Finding a crystal of a chosen mean nearest-neighbour distance among crystals that contain manganese

The 13 candidates are crystals that contain manganese, and the aim is a mean nearest-neighbour distance of 2.2904 Å within 0.0300 Å. Calculations use PBEsol in VASP, one candidate per run.

The candidates, with their known mean atomic mass:

<table>
<tr><th>candidate</th><th>structure</th><th>mean atomic mass (u)</th></tr>
<tr><td>Mg4MnN4</td><td>P-43m</td><td>23.1</td></tr>
<tr><td>ScMnC2</td><td>R-3m</td><td>31.0</td></tr>
<tr><td>Y3MnB7</td><td>Cmcm</td><td>36.1</td></tr>
<tr><td>MnNi2Pd3Ge3</td><td>Amm2</td><td>78.8</td></tr>
<tr><td>Mn2NiCuBiSb</td><td>Pmm2</td><td>93.8</td></tr>
<tr><td>Mn2Fe3Pd7</td><td>Fmmm</td><td>85.2</td></tr>
<tr><td>NaLaMn2O6</td><td>P4/mmm</td><td>36.8</td></tr>
<tr><td>MnPbO4</td><td>Cmmm</td><td>54.4</td></tr>
<tr><td>MnAg2F4</td><td>I4/mmm</td><td>49.5</td></tr>
<tr><td>MnFe5Co2Pd2</td><td>Amm2</td><td>66.5</td></tr>
<tr><td>Na2MnAgF6</td><td>Fm-3m</td><td>32.3</td></tr>
<tr><td>Mn2CuAgP2</td><td>Pmm2</td><td>57.2</td></tr>
<tr><td>MnAlAu2</td><td>Heusler</td><td>119.0</td></tr>
</table>

Previous results for crystals that contain manganese indicate that a higher mean atomic mass mostly comes with a larger mean nearest-neighbour distance. Candidates were chosen with this in mind.

1. First candidate: MnNi2Pd3Ge3. Result: 2.4623 Å.
2. To bring the result down, Mn2CuAgP2 is calculated next, with a lower mean atomic mass of 57.2 u. It gives 2.3075 Å.

This crystal meets the target. The search was completed in two runs.